### Finding the biaxial strain in the (111) plane at which MgSe (rock salt) reaches a target density

Using PBE+D4 in CP2K 2026.2, we search for the biaxial strain in the (111) plane at which the density of MgSe (rock salt) equals 4.23 g/cm³ within 0.01 g/cm³. The available runs cover -1.2, 0, +1.2 and +2.4 %, and no other settings.

Starting at 0 %, we obtain 4.15 g/cm³.

So far the value is too low. Since stretching a crystal usually lowers its density, the next run uses -1.2 %, which gives 4.23 g/cm³.

That is close enough to the target of 4.23 g/cm³, and we stop after two runs.